The biaxial strain in the (001) plane at which Al2InN3 (Cc) reaches a target volume per atom

Calculations with SevenNet-l3i5 in SevenNet 0.13.0 were used to find the biaxial strain in the (001) plane at which Al2InN3 (Cc) has a volume per atom of 12.128 Å³, within 0.020 Å³. Calculations are available only at -2.25, -1.5, -0.75 and 0 %.

The first run, at 0 %, gave 12.184 Å³. So far the result is too high. It is known that stretching a crystal usually gives it more volume. The search therefore moves to -1.5 %. There the value is 11.934 Å³.

The target lies between the results at -1.5 % and 0 %, so the next run was at -0.75 %, between them. It gave 12.060 Å³. The search ends without a suitable setting. The neighbouring settings -0.75 % and 0 % bracket the target of 12.128 Å³. Both results lie outside the tolerance. The nearer result is 12.184 Å³, obtained at 0 %. Linear interpolation places the target at about -0.34 %.

All runs are collected in the following table in chronological order.

\begin{tabular}{lr}
\hline
strain (\%) & volume per atom (Å³) \\
\hline
0 & 12.184 \\
-1.5 & 11.934 \\
-0.75 & 12.060 \\
\hline
\end{tabular}